Goal: a lattice parameter c of 7.8779 Å (within 0.0300 Å) for AlGa3 (I4/mmm), to be reached by adjusting the pressure. All runs used PET-OMat-S in UPET 0.3.1. We could run the calculations at 0, 4, 8 and 16 GPa, and at no other settings.

First run at 0 GPa: 8.4358 Å. The value so far was too high. Since pressure usually shortens the lattice parameters, the next run used 8 GPa, on the side this pointed to, and gave 8.0627 Å. The change went toward the target but did not reach it. A run further on, at 16 GPa, gave 7.8727 Å. That met the target within the tolerance. The search was closed after three runs.

The full list of runs, in order of execution, is given below.

| pressure (GPa) | c (Å) |
|---|---|
| 0 | 8.4358 |
| 8 | 8.0627 |
| 16 | 7.8727 |